## Determination of the biaxial strain in the (001) plane at which Pb4SeS3 (Cmmm) attains a specified volume per atom

The aim is a volume per atom of 28.288 Å³ (tolerance 0.100 Å³) for Pb4SeS3 (Cmmm), to be reached by adjusting the biaxial strain in the (001) plane. All runs are carried out with UPET 0.3.1 at the PET-OMat-S level. Only the settings -3, -1.5, 0, +1.5 and +3 % can be used for runs.

The initial run is carried out at 0 % and gives 27.815 Å³. The current value being too low, the next setting is taken on the side indicated by the fact that stretching a crystal usually gives it more volume. At +3 %, 28.810 Å³ is found. A linear estimate from the last two results places the target near +1.4 %. The closest setting available is +1.5 %, which yields 28.306 Å³. With this result inside the tolerance, the search is complete after three runs.